Target: an ionisation energy of 6.151 eV ± 0.020 eV for ZnSiN2 (P3m1). Runs with HSE06@PBE in GPAW vary the thickness of a film with (11-20) faces until the target is met. The crystal structures come from an earlier relaxation with PBEsol. Runs are possible only at 4.6, 6.1, 7.6 and 9.1 Å.

Starting at 4.6 Å, the calculation returns 6.567 eV. The opening run takes an extreme setting. Its value comes out too high, so only the settings on one side stay in play. Next is 6.1 Å, which gives 6.399 eV.

The step moves toward the target but stops short, so we go further, to 7.6 Å, and obtain 6.203 eV. The change points the right way but falls short. We continue to 9.1 Å and get 6.145 eV. This lies within the tolerance, so the search ends after four runs.